We look for the strain along [001] under uniaxial stress that brings the volume per atom of PbTiO3 (P4mm) to 14.523 Å³, to within 0.010 Å³, with revPBE calculations run in SIESTA. Runs can be done only at -0.8, 0, +0.8 and +1.6 %.

Starting point: +0.8 %, giving 14.680 Å³. The current result is too high. Because stretching a crystal usually gives it more volume, the step goes to −0.8 %. It gives 14.526 Å³. The result is close enough to 14.523 Å³, and the search ends here.